On the biaxial strain in the (0001) plane required for a given density in TiSiC2 (P3m1)

The aim is to find the biaxial strain in the (0001) plane at which TiSiC2 (P3m1) has a density of 3.44 g/cm³, to within 0.01 g/cm³. Calculations were carried out with PET-OMat-S in UPET 0.3.1. The setting may take the values -1, 0, +1 and +2 % and no others.

The first run, at 0 %, gives 3.49 g/cm³.
So far the value is too high. It is known that stretching a crystal usually lowers its density. The search therefore continues with +2 %, and the result is 3.40 g/cm³.
From a linear estimate based on the last two runs, about +1.1 % is expected to give the target. The calculation is therefore run at +1 % and returns 3.45 g/cm³.
This agrees with the target of 3.44 g/cm³ within the tolerance, and the search ends after three runs.